The question in this section is which of 12 crystals that contain indium has a band gap of 0.88 eV, to within 0.06 eV. The band gap was calculated one candidate at a time with revPBE in SIESTA 5.4.2. Before these calculations, the structures were relaxed using a different method, PBE. The following table lists the known mean atomic mass of each candidate.

| candidate | structure | mean atomic mass (u) |
|---|---|---|
| Nb6InSn | Pm-3 | 98.9 |
| In8Sb3As2P3 | P3m1 | 95.4 |
| GaIn2Sb3 | P3m1 | 110.8 |
| Zn2Al3InO8 | Cm | 32.5 |
| GaIn2BBi4 | P3m1 | 143.3 |
| Ga3In2AsP4 | Imm2 | 63.8 |
| AlInP2 | R3m | 50.9 |
| In2CdO4 | spinel | 58.0 |
| Sc4AlIn2N7 | Imm2 | 38.2 |
| Sc2InN3 | C2/m | 41.1 |
| Sc2GaIn3N6 | P4mm | 49.0 |
| In6SbAs2P3 | Cm | 87.8 |

For crystals that contain indium, earlier results suggest that a higher mean atomic mass usually goes with a smaller band gap. This trend helped to decide which candidate to try next.

The search started with In2CdO4, giving a band gap of 0.99 eV. The value is above the target, so the next candidate has a higher mean atomic mass. This is Ga3In2AsP4 (63.8 u), which gives 0.89 eV. This lies close enough to the target of 0.88 eV, so the search ended with this crystal after two runs.